This search looks for the biaxial strain in the (10-10) plane at which the in-plane stress of ZnTe (wurtzite) equals -1.279 GPa within 0.200 GPa. Each run is a vdW-DF3-opt1 calculation in Quantum ESPRESSO 7.5. The workflow only runs at a fixed set of settings, so I can choose among -2.4, -1.2, +1.2 and +2.4 % and no other values.

My first run is at +2.4 % and gives 2.126 GPa.

The value so far is too high. Since more stretching needs more tensile stress, I moved to -1.2 %, which gave -1.151 GPa.

The search is complete after two runs, as the result falls within the tolerance.